This example searches 12 crystals that contain magnesium for a formation energy of −0.3649 eV/atom, within 0.0700 eV/atom. Using VASP 6.6.1 with PBEsol, we calculate the candidates one by one. The table below lists the volume per atom of each candidate, taken from earlier calculations.

```
candidate	volume per atom (Å³)
MgZn2CdO4 (I4/mmm)	10.602
Mg2Hg2Te3Se (Fmm2)	32.240
MgGeAs2 (Pna2_1)	24.713
Mg5HgSe2S4 (P3m1)	24.164
Mg2Zn5O7 (Cm)	11.845
MgNiTe4 (P2_1/c)	24.744
Rb2MgZnH6 (Fm-3m)	12.608
Mg3ScGaO6 (R3m)	11.503
MgHg4Se5 (I-4m2)	28.418
MgSnP2 (I-42d)	24.809
Mg2Hg3Se5 (Imm2)	27.806
LaMg (CsCl type)	29.841
```

For crystals that contain magnesium, a larger volume per atom has mostly gone together with a higher formation energy in earlier results. We use this to decide which candidate to try.

First we calculate Mg5HgSe2S4 and obtain −1.1447 eV/atom.

As the value falls short of the target, a crystal with a larger volume per atom is chosen next. This is LaMg, at 29.841 Å³, and the result is −0.0983 eV/atom.

Joining the last two results with a straight line points to a volume per atom near 28.395 Å³. The closest remaining candidate is MgHg4Se5, at 28.418 Å³, which yields −0.3954 eV/atom.

Since the result lies within the tolerance of the target, this is the crystal we were searching for.